### Finding the strain along [0001] under uniaxial stress that gives AlBN2 (P3m1) a target mean nearest-neighbour distance

At which strain along [0001] under uniaxial stress does the mean nearest-neighbour distance of AlBN2 (P3m1) reach 1.6474 Å, within 0.0009 Å? We answer this with PBEsol calculations in VASP 6.6.1. We can only run the calculation at the following settings: -1.2, 0, +1.2 and +2.4 %.

Our first calculation is at 0 %. It gives 1.6413 Å.

At this point the value is too low. Recall that stretching a crystal usually moves its atoms apart. Following this, we move to +2.4 %, which gives 1.6536 Å.

A linear estimate from the last two runs puts the target near +1.2 %. We run at +1.2 %, the closest available setting, and get 1.6473 Å.

This matches the target of 1.6474 Å within the tolerance, so the search stops after three runs.